Selecting one of the crystals of three elements by its Debye temperature

The aim of this search is a Debye temperature of 292 K within 20 K among 12 crystals of three elements. The Debye temperature of each candidate was calculated individually with PBEsol in VASP.

The mean atomic mass of each candidate is already known and is listed in the following table.

| candidate | structure | mean atomic mass (u) |
|---|---|---|
| Sr4Se3S | Pm-3m | 77 |
| BPC2 | Pmm2 | 16 |
| Ti3MoSi2 | P-3m1 | 49 |
| AlTlSe2 | I4/mcm | 97 |
| AlInO3 | R-3c | 38 |
| RbSnAs | P6_3mc | 93 |
| FeNiPd2 | P4/mmm | 82 |
| CsAuBr3 | I4/mmm | 114 |
| BaIn2P2 | P6_3/mmc | 86 |
| ReWO6 | P4/mmm | 58 |
| AlSbN2 | R-3m | 44 |
| Si3GeC2 | Cc | 30 |

In earlier results for crystals of three elements, the ones whose mean atomic mass is higher mostly have a Debye temperature that is lower. This trend, which I apply only within crystals of three elements, guided the choice.

1. Starting with ReWO6, I obtain 592 K.
2. To bring the result down, I turned to FeNiPd2, which has a higher mean atomic mass of 82 u. Its result is 409 K.
3. Linearly, the last two results suggest a mean atomic mass of roughly 97 u. The nearest remaining candidate, AlTlSe2 (97 u), gives 183 K.
4. The last two results, joined by a straight line, point to a mean atomic mass of about 90 u. Among those left, RbSnAs is closest, at 93 u. It yields 194 K.
5. Since the result falls short of the target, the next candidate has a lower mean atomic mass. I took BaIn2P2 (86 u) and obtained 277 K.

This crystal is therefore the one I was looking for.